Finding the pressure at which Si11Sn (Cm) reaches a set lattice parameter a

At which pressure does the lattice parameter a of Si11Sn (Cm) reach 10.7838 Å, within 0.0100 Å? PBE calculations in VASP answer this. The accessible settings are limited to 0, 2, 4, 6 and 8 GPa.

Starting at 8 GPa, the value is 10.6032 Å.

The current value is too low, and pressure usually shortens the lattice parameters. This points to 4 GPa as the next setting. It gives 10.7180 Å.

Drawing a straight line through the last two points puts the target near 1.7 GPa. At 2 GPa, the nearest available setting, the value is 10.7857 Å.

The value falls within the tolerance, and no further runs are needed.

All runs described above are listed below in the order they were made.

| pressure (GPa) | a (Å) |
|---|---|
| 8 | 10.6032 |
| 4 | 10.7180 |
| 2 | 10.7857 |